There are 12 crystals of four elements to choose from. We want one with a maximum zone-centre phonon frequency without LO shift of 437.02 cm⁻¹, give or take 20.00 cm⁻¹. We calculate one candidate at a time with PET-MAD-S 1.6+D3(BJ) in UPET 0.3.1. For each candidate, the mean nearest-neighbour distance is already known from earlier calculations. The table shows these values.

```
candidate   structure  mean nearest-neighbour distance (Å)
Zn4TeSeS2          Cm                                2.378
GaIn2SbP2        P3m1                                2.491
Mg2Zn3SeS4        R3m                                2.364
Al4TeSeS2        P3m1                                2.434
CaAlPO         P6_3mc                                2.045
AlInAsP           R3m                                2.463
ZnCdAsI           R3m                                2.517
Cd3HgSe2S2       Pmm2                                2.570
AgAuIBr          P3m1                                2.794
CdHg4TeSe4       Imm2                                2.682
YSc2AlN4          R3m                                2.211
Al2GaP2N         P3m1                                2.143
```

For crystals of four elements, earlier results show that the mean nearest-neighbour distance and the maximum zone-centre phonon frequency without LO shift mostly move in opposite ways. So a larger mean nearest-neighbour distance points to a lower maximum zone-centre phonon frequency without LO shift. I chose candidates with this in mind. The search begins with Cd3HgSe2S2. Its maximum zone-centre phonon frequency without LO shift is 268.45 cm⁻¹. The value is too low, so the next crystal needs a smaller mean nearest-neighbour distance. We try Zn4TeSeS2 (2.378 Å) and get 313.92 cm⁻¹. This is too low. So we pick a crystal with a smaller mean nearest-neighbour distance: YSc2AlN4, with 2.211 Å. It gives 711.58 cm⁻¹. From the last two results, a straight line suggests a mean nearest-neighbour distance near 2.326 Å. We take Mg2Zn3SeS4, whose mean nearest-neighbour distance is 2.364 Å. The result is 413.18 cm⁻¹. At this point no candidate is left to try in the expected range. The search rule and the earlier results put the mean nearest-neighbour distance of the wanted crystal between 2.211 Å and 2.364 Å. The closest we found was Mg2Zn3SeS4, at 413.18 cm⁻¹. The search ends without a crystal that fits.